The question for WMo2 (CdI2 type) is at which share of W replaced by Zr its lattice parameter c reaches 2.7324 Å, within 0.0010 Å. We answer it with PBEsol calculations in Quantum ESPRESSO. We cannot choose the setting freely, because runs are possible only at 0, 11.11, 16.67 and 25 %.

The search begins at 0 %, where the value is 2.7149 Å. Since the first run, made at the end of the range, gave a value that was too low, every setting that could raise it lies on the same side. We take 11.11 % next and find 2.7294 Å. That step was not large enough, although the direction was correct. At 16.67 %, further along, the result is 2.7324 Å. This result is close enough to the target of 2.7324 Å, and the search stops after three runs.